Our goal was a band gap of 2.265 eV, within 0.004 eV, for HC5SIO (P2_1/c). The question was which biaxial strain in the (001) plane gave this, and we found out by calculation with HISS+SOC in the unnamed code. The structures used here came from an earlier relaxation with HSE06+D3. We could only run calculations at -0.8, 0, +0.8 and +1.6 %, so we limited the search to these settings.

At 0 %, the first calculation gave 2.200 eV. That was too low. To learn which way the value changed, we ran a second calculation at +1.6 %, which gave 2.263 eV. That was close enough, and the search ended here.